### Finding a crystal with a given band gap among crystals that contain tellurium

The aim of this search is to find which of 10 crystals that contain tellurium has a band gap of 0.41 eV, within 0.08 eV. The band gap is calculated with LDA in Elk for one candidate at a time. All structures entering these calculations had previously been relaxed with PBE. The following table gives the mean atomic mass of each candidate, which is known beforehand.

\begin{tabular}{lr}
\hline
candidate & mean atomic mass (u) \\
\hline
Zn4TeSe3 (P-43m) & 78 \\
K2Te (antifluorite) & 69 \\
La2TeO2 (I4/mmm) & 87 \\
CdPbTe2 (R-3m) & 144 \\
CdTe (rock salt) & 120 \\
GeSnTeS (Cm) & 88 \\
HgZnTe2 (P3m1) & 130 \\
YPbPTe (P4/mmm) & 114 \\
InTe (NiAs type) & 121 \\
Zn3CdTe2S2 (P-4m2) & 78 \\
\hline
\end{tabular}

Among crystals that contain tellurium, earlier results show that those with a higher mean atomic mass mostly have a smaller band gap. This trend guided the choice of candidates.

Starting with La2TeO2, the calculated band gap is 1.93 eV. With the result too high, CdPbTe2 is chosen next for its higher mean atomic mass of 144 u. It gives 0.00 eV. The last two results define a straight line that reaches the target at a mean atomic mass of about 132 u. Of the candidates not yet calculated, HgZnTe2 (130 u) is closest, and its result is 0.00 eV. As this is below the target, the next candidate is YPbPTe, whose mean atomic mass of 114 u is lower. Its calculation yields 0.00 eV. With the result too low, GeSnTeS is chosen next for its lower mean atomic mass of 88 u. It gives 0.44 eV. The result agrees with the target of 0.41 eV within the tolerance, and the search among the crystals ends here.